# Dependence of the mean nearest-neighbour distance of GaIn5N6 (P3m1) on strain along [0001] under uniaxial stress

The strain along [0001] under uniaxial stress at which GaIn5N6 (P3m1) attains a mean nearest-neighbour distance of 2.1211 Å, within 0.0007 Å, is sought through calculations with SevenNet-0 in SevenNet 0.13.0. The runs are restricted to -2.4, -1.2, 0, +1.2 and +2.4 %.

Initially, at 0 %, the value is 2.1246 Å. The result is too high, and because stretching a crystal usually moves its atoms apart, the correction points toward -2.4 %. The run there gives 2.1186 Å.

A linear estimate places the target at about -1.4 %. The run at the nearest setting, -1.2 %, yields 2.1214 Å. The result matches the target of 2.1211 Å within the tolerance, so the search ends after three runs.